## Screening crystals of space group R-3m by elastic constant C11

The search covers 12 crystals of space group R-3m. The goal is an elastic constant C11 of 367.1 GPa within 20.0 GPa, calculated for each candidate in turn with PET-MAD-S 1.6 in UPET 0.3.1.

The table below lists the volume per atom of each candidate, taken from earlier calculations.

| candidate | volume per atom (Å³) |
|---|---|
| ZrCdN2 | 12.757 |
| K2NaAu3Sb2 | 29.364 |
| SrHgTe2 | 33.155 |
| Ta4V3C7 | 10.203 |
| SiSn | 27.261 |
| Hf8C5 | 15.158 |
| AlWN2 | 9.090 |
| In4AuIr | 22.538 |
| ZnPb3S4 | 23.774 |
| ScHfH4 | 8.808 |
| Zr2Hf3N5 | 11.847 |
| Ni3Sn2P2 | 15.559 |

Among crystals of space group R-3m, those with a larger volume per atom mostly have a lower elastic constant C11 in earlier results, and this guides our choice.

The search begins with Ta4V3C7. The calculation yields an elastic constant C11 of 446.7 GPa.

Too high, so you choose ZrCdN2, whose volume per atom is larger at 12.757 Å³. The calculation gives 375.8 GPa.

The value is close enough to 367.1 GPa, so this crystal is the answer.